**Choosing the pressure for a wanted lattice parameter c of Ru (hcp)**

Target: a lattice parameter c of 4.2616 Å for Ru (hcp), within 0.0010 Å. The pressure is varied in PBEsol runs with CP2K. Runs are possible only at 0, 2, 4 and 8 GPa.

First run at 8 GPa: 4.2404 Å. The current result is too low. This points to 2 GPa, because pressure usually shortens the lattice parameters, and the run at 2 GPa gives 4.2613 Å. The target, 4.2616 Å, is reached within tolerance, so the search ends here after two runs.